# Matching the strain normal to the plane of BaSrTi2O6 (Fm-3m) to a target by changing the biaxial strain in the (110) plane

At which biaxial strain in the (110) plane does the strain normal to the plane of BaSrTi2O6 (Fm-3m) reach -0.857 %, within 0.200 %? We answer this with LDA calculations in GPAW 26.7.0. Calculations can be done at -2.4, -1.2, +1.2 and +2.4 % only.

At +2.4 %, the first run gives -1.436 %. The value so far is too low. Since a crystal that is stretched in a plane usually gets thinner across it, the next setting is -1.2 %. It gives 0.769 %.

Drawing a straight line through the last two results gives about +1.5 %. At +1.2 %, the nearest setting, the result is -0.735 %. That is close enough to -0.857 %. No further runs are needed.